### Which of the crystals of four elements has the wanted minimum direct gap

Which of 8 crystals of four elements has a minimum direct gap of 2.020 eV, within 0.040 eV? The minimum direct gap is calculated for one candidate at a time. The calculations use LDA in SIESTA. These calculations used fixed structures. They had been relaxed earlier with PBE. The mean atomic mass is already available for all candidates. The table gives it.

```
candidate   structure  mean atomic mass (u)
SrLi2Nb2O7     I4/mmm                 33.28
HfAl2PbO6       P-3m1                 53.56
ZnPbSeS          Pmm2                 95.90
ScPb2SbO6      P4/mmm                 67.71
Zn3Cd2SeS4        R3m                 62.82
ScTaGe2O8         I-4                 41.60
Cs2GePbBr6     P4/mmm                102.51
BaZrAl2O6      P4/mmm                 37.85
```

Earlier results cover crystals of four elements. In them, the minimum direct gap is mostly smaller where the mean atomic mass is higher. This helps decide which candidate to try.

First comes ScTaGe2O8. Its result is 3.296 eV.

Too high. The next candidate needs a higher mean atomic mass. That is ZnPbSeS, at 95.90 u. Its result is 0.475 eV.

A linear estimate from the last two results gives a mean atomic mass of about 66.16 u. ScPb2SbO6 is nearest among those left. Its mean atomic mass is 67.71 u, and it gives 2.038 eV.

The search ends here. This crystal is the one sought.